At what thickness of a film with (010) faces does the net spin moment per atom of FeCoNi (Imm2) reach 1.694 μB, to within 0.003 μB? This is answered with a series of PBEsol calculations in SIESTA. Runs are possible at 3.5, 5.3, 7 and 8.8 Å and at no other setting.

The search begins with a run at 3.5 Å. The result is 1.815 μB. The first run used a setting at the end of the available range, and its result was too high. Only settings on one side therefore remain, and the next to try is 5.3 Å, which gives 1.752 μB. The change was in the right direction but too small, so we go further, to 7 Å, which yields 1.701 μB. The step was not large enough. Going on to 8.8 Å gives 1.694 μB. With this value inside the tolerance, the workflow finishes.